**Matching a required change in volume per atom within bismuth-doped crystals that contain sulfur**

We search 13 bismuth-doped crystals that contain sulfur for one with a change in volume per atom of 4.55 % to within 0.20 %, computing each candidate in turn with PBE in VASP. For each candidate, the distance to the site's neighbours is known from earlier calculations and is listed below.

\begin{tabular}{lrrr}
\hline
candidate & crystal structure & defect & mean distance to neighbours (Å) \\
\hline
AlGaCdS4 & P2 & Bi-doped, cell of 28 atoms & 2.7598 \\
GeSn2Te2S & P3m1 & Bi-doped, cell of 24 atoms & 3.0638 \\
LiAuS & Fddd & Bi-doped, cell of 24 atoms & 2.8747 \\
Sr4Se3S & R-3m & Bi-doped, cell of 32 atoms & 3.2517 \\
Au2S & Pn-3m & Bi-doped, cell of 24 atoms & 2.6666 \\
Li4SeS & R-3m & Bi-doped, cell of 24 atoms & 2.7513 \\
Ag4SeS & Amm2 & Bi-doped, cell of 24 atoms & 2.9295 \\
TiSnS4 & Imma & Bi-doped, cell of 36 atoms & 2.7796 \\
ZnCdSeS & P3m1 & Bi-doped, cell of 32 atoms & 2.7769 \\
CdHgTeS & P2 & Bi-doped, cell of 24 atoms & 2.9668 \\
Cd4Hg2Se5S & P3m1 & Bi-doped, cell of 36 atoms & 2.8884 \\
PdPtS2 & Pmm2 & Bi-doped, cell of 24 atoms & 2.7265 \\
NaYS2 & R-3m & Bi-doped, cell of 28 atoms & 2.8259 \\
\hline
\end{tabular}

The choice of the next candidate follows a trend seen in earlier results for bismuth-doped crystals that contain sulfur: a larger distance to the site's neighbours mostly accompanies a smaller change in volume per atom.

1. The search begins with Bi-doped AlGaCdS4. Its calculated change in volume per atom is 3.53 %.
2. Since the value lies below the target, we choose Bi-doped Au2S, a crystal with a smaller distance to the site's neighbours (2.6666 Å). It returns 5.94 %.
3. A straight line through the last two results puts the target at a distance to the site's neighbours of about 2.7204 Å. Of the remaining candidates, Bi-doped PdPtS2 comes nearest (2.7265 Å) and gives 4.52 %.

The search concludes with this crystal, which matches the target.